The aim here is to find the pressure at which SiH9C3Cl (P2_1/m) has a lattice parameter c of 6.3151 Å, within 0.0100 Å, using r2SCAN+D3(BJ) calculations in the unnamed code. Calculations can be carried out only at 0, 0.5, 1 and 1.5 GPa, so any answer is restricted to these settings.

At 0.5 GPa, the initial run yields 6.4044 Å.
Because pressure usually shortens the lattice parameters and the current value is too high, the workflow selects 1 GPa as the next setting. It returns 6.3204 Å.
That is within the tolerance of the target value, and no further runs are needed.